The aim was to identify, among 14 crystals that contain zinc, a crystal whose volume per atom equals 30.810 Å³ to within 0.800 Å³. Calculations at the CHGNet 0.3.0+D3(BJ) level were run with the chgnet package for one candidate at a time. Known values of the mean atomic mass for the candidates are listed as follows.

<table>
<tr><th>candidate</th><th>structure</th><th>mean atomic mass (u)</th></tr>
<tr><td>Ta2ZnO6</td><td>C2/m</td><td>58.1</td></tr>
<tr><td>Zn8Te3Se3S2</td><td>Pm</td><td>75.4</td></tr>
<tr><td>Zn2SeS</td><td>P-4m2</td><td>60.4</td></tr>
<tr><td>MgZnTe2</td><td>R3m</td><td>86.2</td></tr>
<tr><td>MgZnCl4</td><td>P2/m</td><td>38.6</td></tr>
<tr><td>ZnCdSeS</td><td>P3m1</td><td>72.2</td></tr>
<tr><td>ZnSeO4</td><td>P2/c</td><td>34.7</td></tr>
<tr><td>MgZnSeS</td><td>P3m1</td><td>50.2</td></tr>
<tr><td>ZnCdTe2</td><td>P3m1</td><td>108.2</td></tr>
<tr><td>ZnWO4</td><td>C2/c</td><td>52.2</td></tr>
<tr><td>Zn3Cd2O5</td><td>R3m</td><td>50.1</td></tr>
<tr><td>MgZnO2</td><td>Pmn2_1</td><td>30.4</td></tr>
<tr><td>Zn2SiSnO6</td><td>R3</td><td>37.4</td></tr>
<tr><td>ZnS</td><td>wurtzite</td><td>48.7</td></tr>
</table>

In earlier results for crystals that contain zinc, candidates with a higher mean atomic mass mostly showed a larger volume per atom as well. The search is directed accordingly.

The first candidate was Zn2SeS, for which a volume per atom of 20.974 Å³ was obtained. A result below the target was obtained, so MgZnTe2 was selected, having a higher mean atomic mass of 86.2 u. The calculation gave 30.473 Å³. The target of 30.810 Å³ is met by MgZnTe2, with 30.473 Å³. The search required two runs.